Choice of share of O replaced by S for a target volume per atom in LiO (P6_3/mmc)

This entry determines, by PBEsol calculations in VASP 6.6.1, the share of O replaced by S at which LiO (P6_3/mmc) attains a volume per atom of 7.757 Å³ within 0.400 Å³. The available settings are limited to 0, 25, 50, 75 and 100 %. No other settings can be run.

The run at 25 % comes first and gives 9.865 Å³. That is too high, and one run does not show which way to go, so I make a second run at 50 %. It gives 12.063 Å³.

The linear estimate through the last two points is 1 %. Taking the nearest available setting, 0 %, I obtain 7.992 Å³. This meets the target of 7.757 Å³ within the tolerance, so no further run is needed.